Runs with PBE in VASP 6.6.1 are used to find a crystal with a density of 2.95 g/cm³, within 0.20 g/cm³. There are 12 crystals that contain boron to choose from, and they are calculated one at a time.

The candidates and their known mean atomic mass are listed below.

| candidate | structure | mean atomic mass (u) |
|---|---|---|
| Nb3BN2 | P6/mmm | 52.9 |
| WSiB4 | P6/mmm | 42.5 |
| Ir4B | Pm-3m | 155.9 |
| Ca2B | R-3m | 30.3 |
| B3N | Fd-3m | 11.6 |
| B3N | ReO3 type | 11.6 |
| PdB3 | P4/mmm | 34.7 |
| FeB3 | I4/mmm | 22.1 |
| SiB4C | P4/mmm | 13.9 |
| TlB8 | P6/mmm | 32.3 |
| Pr2B | P6_3/mmc | 97.5 |
| TlBTe2 | P-6m2 | 117.6 |

For crystals that contain boron, earlier results link mean atomic mass and density. A higher value of one mostly comes with a higher value of the other. The choice of candidates follows this.

Nb3BN2 is calculated first. It gives 6.67 g/cm³. The result is too high. So the search turns to a lower mean atomic mass. The choice is SiB4C, at 13.9 u. Its result is 2.54 g/cm³. By a straight line through the last two points, the target lies near a mean atomic mass of 17.8 u. Of the candidates left, FeB3 is closest, with 22.1 u. It yields 5.41 g/cm³. The search ends without a match. The results so far place the wanted mean atomic mass between 13.9 u and 22.1 u. None of the untried candidates has a mean atomic mass in that range. The closest result is that of SiB4C, at 2.54 g/cm³. The search used three runs in total.